Choosing the strain along [110] under uniaxial stress that gives GaAs (zinc blende) a wanted volume per atom

We look for the strain along [110] under uniaxial stress at which GaAs (zinc blende) has a volume per atom of 23.87 Å³. A deviation of up to 0.02 Å³ is accepted. The calculations use PBE in VASP. The available settings are limited to 0, +1, +2 and +3 %.

A first calculation at 0 % yields 23.73 Å³. At this point the value is too low. The relevant fact is that stretching a crystal usually gives it more volume. This points to +2 % as the next setting. The run gives 24.00 Å³. The last two runs define a straight line. That line meets the target at about +1.0 %. The next run is at the nearest available setting, +1 %, and gives 23.87 Å³. The result lies within the tolerance. The search took three runs in total.